I wanted to find the strain along [110] under uniaxial stress at which Na4MgTe2Cl2 (I4/mmm) has a band gap of 0.60 eV (tolerance 0.01 eV), so I ran FLEUR with PBEsol at several settings. The atomic positions and cells were taken from a prior PBE relaxation. Runs are possible only at -2.25, -1.5, -0.75 and 0 %.

At −1.5 %, the first result was 0.64 eV. The value was above the target. Since a single run doesn't show the direction, I made a second one at −0.75 %, which gave 0.68 eV. The last two runs, joined by a straight line, point to about −2.25 %. I went with −2.25 %, the closest I could do, which gave 0.60 eV. With 0.60 eV at −2.25 %, the target of 0.60 eV is met. Altogether that was three runs.